Matching a set elastic constant C11 among crystals that contain phosphorus

Which of 13 crystals that contain phosphorus has an elastic constant C11 of 105.78 GPa, within 5.00 GPa? The elastic constant C11 is calculated with PET-MAD-S 1.6+D3(BJ) in UPET 0.3.1, one candidate at a time.

Known mean nearest-neighbour distance of the candidates, from earlier calculations, is listed below.

```
candidate          mean nearest-neighbour distance (Å)
AlP (R-3m)                                        2.30
CaAlPO (P6_3mc)                                   2.05
GaBP2 (R3m)                                       2.07
Al5As3P2 (I-4m2)                                  2.41
Ga3In2As4P (R3m)                                  2.45
Al7Sb4P3 (R3m)                                    2.48
ZnAlPS (R3m)                                      2.31
In3SbAsP (P3m1)                                   2.62
SnPbSbP (R3m)                                     2.64
B7Sb4P3 (R3m)                                     2.07
Al8As5P3 (R3m)                                    2.40
Zn2PBr (R3m)                                      2.35
In4SbAsP2 (P-4m2)                                 2.60
```

The choice is guided by earlier results for crystals that contain phosphorus: where the mean nearest-neighbour distance is larger, the elastic constant C11 is mostly lower.

1. Calculated first, Al8As5P3 has an elastic constant C11 of 139.55 GPa.
2. Too high, so next is Al7Sb4P3, with its larger mean nearest-neighbour distance (2.48 Å). It comes out at 109.49 GPa.

This crystal is the one looked for, found after two runs.